### The elastic constant C12 of crystals that contain oxygen and a search for a target value

The question is which of 12 crystals that contain oxygen has an elastic constant C12 of 25.54 GPa, within 6.00 GPa. The elastic constant C12 is calculated for one candidate at a time, with MACE-MPA-0 in MACE.

Earlier calculations give the volume per atom of each candidate. The table lists them.

```
candidate   structure  volume per atom (Å³)
Ti3AlO6            R3                 10.16
V2O3             R-3c                 10.65
RbScSiO4         P6_3                 18.18
LuCuO2           R-3m                 14.67
YTaSi2O8        I-4m2                 11.42
CaBiAsO6         P312                 13.62
ScFeBi2O6          R3                 13.67
Na2SnPbO4       P-6m2                 16.23
InCuGeSnO6         R3                 11.90
Sr2ZrHfO6        P4mm                 14.57
Sr8Sb4H2O      I4/mmm                 29.05
Ba4SrO5          I4/m                 20.99
```

We use a rule from earlier results for crystals that contain oxygen. In these crystals, the elastic constant C12 mostly falls as the volume per atom rises. So a larger volume per atom points to a lower elastic constant C12.

The search begins with Sr2ZrHfO6, which gives 78.54 GPa. This is above the target. A larger volume per atom should help. Ba4SrO5 has a volume per atom of 20.99 Å³, and its result is 41.21 GPa. The value lies above the target. So the next candidate should have a larger volume per atom. We take Sr8Sb4H2O, whose volume per atom is 29.05 Å³. The result is 20.00 GPa. This is within the tolerance of the target. This crystal is the one we were looking for.